Target: a change in volume per atom of 2.474 % within 0.100 %, among 12 point defects in crystals that contain aluminium. Each candidate was calculated individually with HSE12s using the unnamed code. The candidates and their distances to the site's neighbours, as obtained in earlier calculations, are as follows.

```
candidate   crystal structure                      defect  mean distance to neighbours (Å)
TaAlCo2               Heusler  Ni-doped, cell of 32 atoms                             2.61
AlCuPt2                P4/mmm  Au-doped, cell of 32 atoms                             2.76
TiAlCu2               Heusler  Hf-doped, cell of 32 atoms                             2.68
Nb2AlC               P6_3/mmc                    12.5% Cd                             3.01
NbAlRu2               Heusler  Ge-doped, cell of 32 atoms                             2.64
Ti4AlRu5               P4/mmm                      25% Hf                             2.89
AlPd                CsCl type  Au-doped, cell of 32 atoms                             2.69
AlN                  wurtzite  Ni-doped, cell of 72 atoms                             1.92
Al3InBAs5                 R3m  Ga-doped, cell of 40 atoms                             2.42
Al2Pt            antifluorite  Zn-doped, cell of 24 atoms                             2.62
Al3Cu2                  P-3m1  Ge-doped, cell of 30 atoms                             2.55
Sr3NbAl2O9              P-3m1                    11.1% La                             2.68
```

The choice of candidates relied on earlier results for point defects in crystals that contain aluminium, in which the change in volume per atom is mostly larger where the distance to the site's neighbours is larger.

The search starts with Hf-doped TiAlCu2, which gives 1.328 %.

This is below the target, so a crystal with a larger distance to the site's neighbours was chosen next: Ti4AlRu5 with 25% Hf, whose distance to the site's neighbours is 2.89 Å. It gives 3.826 %.

A straight line through the last two points reaches the target at a distance to the site's neighbours of about 2.78 Å. Among the candidates not yet calculated, Au-doped AlCuPt2 (2.76 Å) is closest and yields 1.466 %.

The search ended without a match. From the results obtained and the selection rule, the target crystal is expected to have a distance to the site's neighbours between 2.76 Å and 2.89 Å, but none of the untried candidates falls in this interval. The closest value was obtained for Au-doped AlCuPt2, at 1.466 %.